**Which of the crystals of 5 elements has the wanted bulk modulus**

Among 11 crystals of 5 elements, we want one with a bulk modulus of 53 GPa, give or take 5 GPa. The calculations use SevenNet-l3i5+D3(BJ) in SevenNet and treat one candidate per run.

The following table gives the formation energy for each candidate, as obtained in earlier calculations.

```
candidate       structure  formation energy (eV/atom)
BaSrTiSnO6            I-4                     -2.7652
BiSb3Te4SeS            Cm                     -0.2426
Mg3Ti2ZnSi2O12         P1                     -2.7409
WMo3Te2Se4S2           Pm                     -0.6087
LiTaNbAgO6             R3                     -2.2085
Bi2Sb2TeSe3S2          Cm                     -0.3460
Zn2AlAgS2O2          Fmm2                     -1.1681
Mg5Zn3TeSeS6           Cm                     -1.1269
Al5GaIn2Sb4As4         P1                     -0.0264
Rb2KTa3B2O12         Amm2                     -2.6711
Mg2Zn6TeSeS6           Cm                     -0.8750
```

In earlier results for crystals of 5 elements, the bulk modulus has mostly been lower where the formation energy is higher, so the formation energy serves as a guide for picking candidates. Our first calculation, for Zn2AlAgS2O2, gives a bulk modulus of 81 GPa. The result is above the target. We move to a crystal with a higher formation energy, Bi2Sb2TeSe3S2 at -0.3460 eV/atom, and obtain 31 GPa. A straight line through the last two results puts the target at a formation energy of about -0.7077 eV/atom. Of the candidates left, WMo3Te2Se4S2 comes nearest (-0.6087 eV/atom), and it gives 50 GPa. This crystal therefore meets the target of 53 GPa, and the search is complete after three runs.